Target: a maximum zone-centre phonon frequency without LO shift of 680 cm⁻¹, within 20 cm⁻¹. Candidates: 10 crystals of space group P3m1. Each is calculated in turn with PET-OMat-S in UPET. Candidates with their known mean atomic mass:

| candidate | mean atomic mass (u) |
|---|---|
| GaBN2 | 27.14 |
| In2AuPd2 | 127.89 |
| Zn4TeSeS2 | 66.53 |
| MgCuTe2 | 85.76 |
| Al2In4P3N3 | 54.02 |
| ZrNb4AlN6 | 47.82 |
| InBP2 | 46.89 |
| Co2Pd2Te2SeS | 87.12 |
| Be2CdHgSe4 | 80.86 |
| Al3SbPN | 41.28 |

Earlier results for crystals of space group P3m1 show that those with a higher mean atomic mass mostly have a lower maximum zone-centre phonon frequency without LO shift. This guides the choice of candidate.

The search starts with Co2Pd2Te2SeS, which gives 208 cm⁻¹. That is too low, so the next candidate has a lower mean atomic mass: Al3SbPN, at 41.28 u. It gives 684 cm⁻¹. This crystal meets the target of 680 cm⁻¹, and the search ends after two runs.